The question is at which biaxial strain in the (10-10) plane the volume per atom of CaAuAs (P6_3/mmc) reaches 22.6 Å³, within 0.1 Å³. Calculations with vdW-DF-cx in SIESTA answer it. Only the settings -1, 0, +1 and +2 % are available for runs.

A first calculation at 0 % yields 22.2 Å³.

The result up to now is too low. The relevant fact is that stretching a crystal usually gives it more volume. This points toward +1 %. At +1 % the value is 22.5 Å³.

This is close enough to the target. No further runs are needed.